**Matching a target formation energy among crystals of space group Imma**

The aim is to find, among 11 crystals of space group Imma, a crystal with a formation energy of -0.302 eV/atom within 0.060 eV/atom. Candidates are calculated one after another with PBEsol in VASP 6.6.1. The table lists the mean nearest-neighbour distance of each candidate, taken from earlier calculations.

```
candidate   mean nearest-neighbour distance (Å)
Zn3SiO                                     2.22
ZnInPt                                     2.72
NbCoCu                                     2.50
Mg3ZnTeSe3                                 2.70
BaHfGe2O7                                  1.98
YAlS3                                      2.45
ZnCoSiO4                                   1.85
TiTaAl4                                    2.71
BaLiCuO2                                   1.97
HfSnS4                                     2.54
CrWO6                                      1.73
```

Earlier results indicate that, for crystals of space group Imma, the formation energy is mostly higher where the mean nearest-neighbour distance is larger. The choice of candidates follows this pattern.

The search begins with Mg3ZnTeSe3. Its formation energy is -0.909 eV/atom. Since the value is too low, we turn to ZnInPt, with a larger mean nearest-neighbour distance of 2.72 Å. The result is -0.346 eV/atom. That matches the target of -0.302 eV/atom, so this is the crystal that was sought.